Finding the pressure that gives NiPtSiGe (Pm) the wanted volume per atom

Using PBEsol in CP2K, I search for the pressure at which the volume per atom of NiPtSiGe (Pm) equals 13.99 Å³, within 0.03 Å³. For this question, I am limited to 0, 2.5, 5 and 7.5 GPa.

My first run is at 0 GPa. The result is 14.20 Å³. My result is too high at this point. Since pressure lowers the volume per atom, the next setting should be 5 GPa. It gives 13.81 Å³. The linear estimate from the last two runs puts the target at about 2.7 GPa. The nearest setting I can use is 2.5 GPa, and there I get 14.00 Å³. The result is close enough to the target, so I end the search after three runs.